## Single layers: search by effective hole mass

Which of the 15 single layers has an effective hole mass of 0.8 mₑ, to within 0.1 mₑ? Calculations with rVV10 in the unnamed plane-wave code answer this, taking one candidate at a time.

Earlier calculations give the following values of minimum direct gap for the candidates.

```
candidate    minimum direct gap (eV)
WMoO6                            2.2
Ge3As2P                          1.4
GeBiTe3                          1.1
PbAs2Te2Se2                      0.9
Sn4Se7S                          0.7
InS                              1.6
GaInS2                           1.7
Bi2Te3                           1.0
MgMn2O8                          1.8
HfIn2Se3                         0.6
ScBiSb2Te6                       1.1
TiGeTe6                          0.4
ThTe3                            0.8
Ag2WSe4                          1.3
Al2Se5                           1.5
```

Among single layers, a larger minimum direct gap has in earlier results mostly gone with a larger effective hole mass. The choice of candidates follows this rule.

The first candidate is TiGeTe6, with an effective hole mass of 0.1 mₑ. Too low. Next: Sn4Se7S, with a larger minimum direct gap (0.7 eV). Result: 0.4 mₑ. The value is below the target, which calls for a larger minimum direct gap. PbAs2Te2Se2, at 0.9 eV, gives 0.2 mₑ. The result for PbAs2Te2Se2 moved away from the target, contrary to the rule of thumb, so the minimum direct gap does not determine the outcome alone. The search continues. Since the value lies below the target, GeBiTe3 is chosen for its larger minimum direct gap of 1.1 eV. It yields 0.8 mₑ. With 0.8 mₑ, GeBiTe3 meets the target of 0.8 mₑ after four runs.